**Selection of a crystal from crystals of three elements by its formation energy**

Target: a formation energy of -0.891 eV/atom, within 0.100 eV/atom. Candidates: 12 crystals of three elements. Each is calculated in turn with MACE-MPA-0+D3(BJ) in MACE 0.3.16.

Known values of the mean nearest-neighbour distance from earlier calculations are listed for all candidates.

\begin{tabular}{lr}
\hline
candidate & mean nearest-neighbour distance (Å) \\
\hline
KCuO (I4/mmm) & 2.123 \\
TiSnO4 (Cmmm) & 1.987 \\
GaAgBr4 (Cmcm) & 2.432 \\
In5AsP4 (Imm2) & 2.566 \\
PtSnS4 (P-3m1) & 2.483 \\
Ce2TiO6 (P-3m1) & 2.178 \\
Sn2CO2 (I-4m2) & 2.039 \\
GaAlN2 (P3m1) & 1.908 \\
KBiS2 (R-3m) & 2.921 \\
Zr3HfO8 (I-42m) & 2.073 \\
In2SeS (Cm) & 2.566 \\
ScInO3 (I4/mcm) & 2.118 \\
\hline
\end{tabular}

The choice of candidates relies on earlier results for crystals of three elements. There, the formation energy mostly rises with the mean nearest-neighbour distance. Those with a larger mean nearest-neighbour distance mostly have a higher formation energy.

The first calculation is for KCuO. The result is -1.065 eV/atom. The last result is too low. A crystal with a larger mean nearest-neighbour distance is next. This is Ce2TiO6, with a mean nearest-neighbour distance of 2.178 Å. It gives -3.392 eV/atom. The result for Ce2TiO6 moved away from the target. This goes against the rule of thumb. The mean nearest-neighbour distance is not all that counts. Since the value is too low, KBiS2 follows. Its mean nearest-neighbour distance of 2.921 Å is larger. The calculation gives -0.948 eV/atom. This crystal is the one sought. The search ends after three runs.